Which of 15 crystals of three elements has a minimum direct gap of 0.5 eV, within 0.1 eV? We calculate minimum direct gap for one candidate at a time, at the revTPSS level with VASP. Before the present calculations, each structure was relaxed with r2SCAN+D3(BJ). For every candidate, mean atomic mass is known in advance:

```json
[
  {"candidate": "Ga4Se3S (Cm)", "mean atomic mass (u)": 68},
  {"candidate": "Pt4SeS7 (P3m1)", "mean atomic mass (u)": 90},
  {"candidate": "AlB5N6 (P-62m)", "mean atomic mass (u)": 14},
  {"candidate": "WSeS (P-3m1)", "mean atomic mass (u)": 98},
  {"candidate": "FeC5O5 (C2/c)", "mean atomic mass (u)": 18},
  {"candidate": "MgSn3O4 (Pmm2)", "mean atomic mass (u)": 56},
  {"candidate": "CdSnS2 (R3m)", "mean atomic mass (u)": 74},
  {"candidate": "MgSn3O4 (P4mm)", "mean atomic mass (u)": 56},
  {"candidate": "Mg2H2O3 (P-3m1)", "mean atomic mass (u)": 14},
  {"candidate": "AuBiCl4 (Cmmm)", "mean atomic mass (u)": 91},
  {"candidate": "ScB5N6 (P-62m)", "mean atomic mass (u)": 15},
  {"candidate": "Ga3InSe4 (P3m1)", "mean atomic mass (u)": 80},
  {"candidate": "ZrSn3S8 (C2/m)", "mean atomic mass (u)": 59},
  {"candidate": "Sb2Te2S (Cm)", "mean atomic mass (u)": 106},
  {"candidate": "AuBiF4 (Cmmm)", "mean atomic mass (u)": 80}
]
```

The choice of candidates relies on a trend from earlier results for crystals of three elements: a higher mean atomic mass mostly goes with a smaller minimum direct gap.

Starting with ScB5N6 yields 2.4 eV.

A higher mean atomic mass is needed, and ZrSn3S8 (59 u) is calculated next, returning 1.1 eV.

Since the value is too high, CdSnS2 is tried next, having a higher mean atomic mass of 74 u. It yields 0.9 eV.

Next comes Sb2Te2S, whose mean atomic mass of 106 u is closest to the linear estimate of 104 u. Its result is 0.4 eV.

This crystal is the one sought, and the search ends after four runs.